### Search for the biaxial strain in the (100) plane that gives ZnSiO3 (Imm2) the wanted volume per atom

Here the question is at what biaxial strain in the (100) plane the volume per atom of ZnSiO3 (Imm2) comes to 9.217 Å³ within 0.030 Å³, and it is answered by rigid-ion Morse calculations run in LAMMPS 22 Jul 2025. At -2.4, -1.2, 0, +1.2 and +2.4 %, and at no other setting, runs could be performed.

At 0 %, the initial value is 9.092 Å³. Given that stretching a crystal usually gives it more volume, and that the value so far is too low, the next setting is +1.2 %. It gives 9.237 Å³. That is close enough to 9.217 Å³, and the search concludes after two runs. Exactly 9.217 Å³ would correspond to about +1.03 %, as interpolation between the runs shows.